Task: which of 10 crystals of space group C2/m has a mean nearest-neighbour distance of 2.299 Å, within 0.030 Å? We calculate the mean nearest-neighbour distance with r2SCAN in VASP, one candidate at a time. Below is the mean atomic mass of each candidate. These values are already known.

```
candidate   mean atomic mass (u)
Ti2SiGe                       49
Ti5C2N3                       31
Cr5Te8                        99
LaCO                          56
TiSn3Se4S4                    71
HfTiMo2C4                     58
ZrTaN2                        75
TiTa4Mo                      145
SrCaCd4As4                    88
Ti3V3C2N4                     31
```

Earlier results for crystals of space group C2/m show a pattern. Those with a higher mean atomic mass mostly have a larger mean nearest-neighbour distance. This guides our choice.

The first candidate is LaCO. The calculation gives 2.018 Å. The result is too low. Next comes a crystal with a higher mean atomic mass. We take SrCaCd4As4 (88 u) and get 2.793 Å. A straight line through the last two results reaches the target at a mean atomic mass of about 68 u. The nearest remaining candidate is TiSn3Se4S4, with 71 u. We get 2.559 Å. Too high. We move to a lower mean atomic mass and choose HfTiMo2C4, whose mean atomic mass is 58 u. The result is 2.156 Å. The target was 2.299 Å. Based on the results and the rule behind the search, the mean atomic mass of the wanted crystal should lie between 58 u and 71 u. No candidate left to try has a mean atomic mass there. The nearest value came from HfTiMo2C4: 2.156 Å.